# Locating the share of Se replaced by S at which Se (P3_221) attains a given mean nearest-neighbour distance

This section reports on a search for the share of Se replaced by S at which Se (P3_221) attains a mean nearest-neighbour distance of 2.2669 Å, with a tolerance of 0.0200 Å. All runs use PBE+D3(BJ) in GPAW. It should be noted that results can be obtained only at 0, 33.3, 66.7 and 100 %.

The initial run was made at 66.7 % and produced 2.1447 Å.

As the value is too low and the direction of the dependence is not yet known, a second run followed at 100 %, with the result 2.0874 Å.

The last step went in the wrong direction, so the next run was made on the other side, at 33.3 %. It gave 2.2742 Å.

The result is within the tolerance, so no further runs are required.